**Which of the crystals that contain zinc has the required volume per atom?**

We are given 12 crystals that contain zinc and wish to find one whose volume per atom lies within 0.60 Å³ of 10.87 Å³. The volume per atom is computed for a single candidate at a time, with PET-OMat-S in UPET 0.3.1.

For every candidate the mean atomic mass is known beforehand, as listed here.

\begin{tabular}{lr}
\hline
candidate & mean atomic mass (u) \\
\hline
Zn2Cd3Te2Se2S (Cm) & 91 \\
Zn2CdO3 (I-4m2) & 49 \\
ZnIn2SnP4 (Amm2) & 67 \\
Zn2AuIrGe2 (R3m) & 111 \\
MgSc4ZnSe8 (F-43m) & 64 \\
ZnAl3 (Cu3Au type) & 37 \\
Zn2GeSnN4 (Pc) & 47 \\
Mg3ZnSi4N8 (P1) & 23 \\
Zn3Te2S (Cm) & 81 \\
ZnAl4 (R-3m) & 35 \\
MgZn3HgS5 (R3m) & 58 \\
MgZnO2 (P-4m2) & 30 \\
\hline
\end{tabular}

Previous results for crystals that contain zinc suggest that a higher mean atomic mass generally accompanies a larger volume per atom. The choice of candidate is guided by this.

Starting with MgZn3HgS5, the calculation gives 22.04 Å³.

Since the value is too high, we choose Mg3ZnSi4N8, with a lower mean atomic mass of 23 u, and obtain 10.78 Å³.

This is the crystal that meets the target of 10.87 Å³, and we stop after two runs.